Calculations with PBE in CP2K are used to find which of 13 crystals that contain phosphorus has a minimum direct gap of 4.0 eV to within 0.1 eV, treating one candidate at a time. Prior to these calculations, the structures had been relaxed with PBEsol.

The candidates are listed below together with their mean atomic mass, which is known in advance.

```json
[
  {"candidate": "Al2Ga3P5", "structure": "R3m", "mean atomic mass (u)": 42},
  {"candidate": "Al2Ga6As7P", "structure": "P3m1", "mean atomic mass (u)": 64},
  {"candidate": "AlGaSbP", "structure": "Pm", "mean atomic mass (u)": 62},
  {"candidate": "GaAlP2", "structure": "R3m", "mean atomic mass (u)": 40},
  {"candidate": "Al2Ga4AsP5", "structure": "Pmm2", "mean atomic mass (u)": 47},
  {"candidate": "Sn2Pb4P2O13", "structure": "Imm2", "mean atomic mass (u)": 64},
  {"candidate": "AlGa4P5", "structure": "I-4", "mean atomic mass (u)": 46},
  {"candidate": "AlGaInP3", "structure": "P3m1", "mean atomic mass (u)": 51},
  {"candidate": "B6PN5", "structure": "R3", "mean atomic mass (u)": 14},
  {"candidate": "Al3As2P", "structure": "Cc", "mean atomic mass (u)": 44},
  {"candidate": "NaAg2PS4", "structure": "I-42m", "mean atomic mass (u)": 50},
  {"candidate": "AlGaInP3", "structure": "Cm", "mean atomic mass (u)": 51},
  {"candidate": "GaB3P2N2", "structure": "P3m1", "mean atomic mass (u)": 24}
]
```

The choice of the next candidate is guided by earlier results for crystals that contain phosphorus, in which a higher mean atomic mass is mostly accompanied by a smaller minimum direct gap.

1. The first candidate is AlGaInP3 (Cm), with a calculated minimum direct gap of 1.7 eV.
2. As the value is too low, a candidate with a lower mean atomic mass is selected, namely B6PN5, with 14 u. Its result is 4.0 eV.

The result matches the target of 4.0 eV within the tolerance, so this crystal is the one sought, found after two runs.